## Progress on adjusting pressure to bring the minimum optical phonon frequency of LiZnN (half-Heusler) to a target value

The question for LiZnN (half-Heusler) is at which pressure its minimum optical phonon frequency reaches 420.06 cm⁻¹, within 3.00 cm⁻¹. We answer it with LDA calculations in SIESTA. The setup allows runs at 0, 5, 10 and 15 GPa only, and nothing in between.

Our first calculation was done at 0 GPa. It gives 379.85 cm⁻¹. The first run already used the setting at the end of the range, and its value came out too low. Only settings on one side remain, so the next run used 5 GPa, which gave 399.57 cm⁻¹. Drawing a straight line through the last two results puts the target at roughly 10.2 GPa. The next run was therefore at 10 GPa, the nearest available setting, and gives 420.36 cm⁻¹. That result falls inside the tolerance, and the search ends after three runs.